## Search among crystals of space group P3m1 for a target minimum direct gap

Search over 8 crystals of space group P3m1 for a minimum direct gap of 0.91 eV, to within 0.05 eV. Calculations: r2SCAN in GPAW, one crystal at a time. Before these runs the structures were relaxed with a different method, PBE+D3(BJ).

Each candidate's mean atomic mass, known beforehand, is listed below.

| candidate | mean atomic mass (u) |
|---|---|
| Al4TeSeS2 | 47 |
| Zr2SeS3 | 60 |
| Sn5SeS9 | 64 |
| Ga4SeS3 | 57 |
| ZrSnSe3S | 80 |
| CuI | 95 |
| Ga2In2TeSe3 | 92 |
| Al3Ga5S8 | 43 |

For crystals of space group P3m1, a higher mean atomic mass has mostly gone with a smaller minimum direct gap in earlier results. This guides the choice here.

First candidate: Ga4SeS3, minimum direct gap 1.89 eV.

Too high, so next a crystal with a higher mean atomic mass: Ga2In2TeSe3 (mean atomic mass 92 u), which gives 0.23 eV.

From a linear estimate the target should lie at a mean atomic mass of about 78 u. The nearest candidate still untried is ZrSnSe3S, at 80 u, which gives 1.20 eV.

Search finished after three runs with no match. On the present results and the search rule, the mean atomic mass wanted lies between 80 u and 92 u. The untried candidates all fall outside that range. Of those calculated, ZrSnSe3S came closest, at 1.20 eV.